The candidates are 10 crystals of three elements. The goal is a band gap of 4.18 eV, within 0.30 eV. We calculate the band gap of one candidate after another, with G0W0@PBE in VASP 6.6.1. Before these calculations, the structures were relaxed with r2SCAN.

The mean atomic mass of each candidate is already known:

```
candidate                  mean atomic mass (u)
PbTiO3 (cubic perovskite)                 60.61
Al2SbP (P3m1)                             51.67
In2HgTe4 (I-42m)                         134.38
SnSiO4 (Cmmm)                             35.13
Ga3AlN4 (P3m1)                            36.52
TlClO4 (F-43m)                            50.64
SiSn3C4 (P-43m)                           54.03
RbSbF6 (R-3)                              40.15
Al5InN6 (P3m1)                            27.81
Al3GaO6 (R-3)                             24.67
```

The rule for crystals of three elements is simple. A higher mean atomic mass mostly comes with a smaller band gap. So mean atomic mass guides the search.

First candidate: In2HgTe4. Result: 0.94 eV.

That is too low. So a crystal with a lower mean atomic mass is next: SiSn3C4, with 54.03 u. It gives 2.04 eV.

Too low. Next is SnSiO4, whose mean atomic mass is lower (35.13 u). The result is 4.32 eV.

This crystal fits. The search stops here.